Tuning the minimum direct gap of TiSiO4 (P2) by biaxial strain in the (010) plane

We want the biaxial strain in the (010) plane at which TiSiO4 (P2) has a minimum direct gap of 3.77 eV, with a tolerance of 0.01 eV. Each run is a PBE calculation in VASP 6.6.1. Only the following settings can be used in a run: 0, +1, +2 and +3 %.

We start at 0 %. The result is 3.85 eV.
The result of the first run, made at the edge of the range of settings, was above the target. This leaves settings on one side only. Of these, +2 % is run next, with the result 3.70 eV.
The linear estimate from the last two runs is about +1.1 %. At +1 %, the nearest available setting, the result is 3.78 eV.
This lies within the tolerance around the target, and the search is complete after three runs.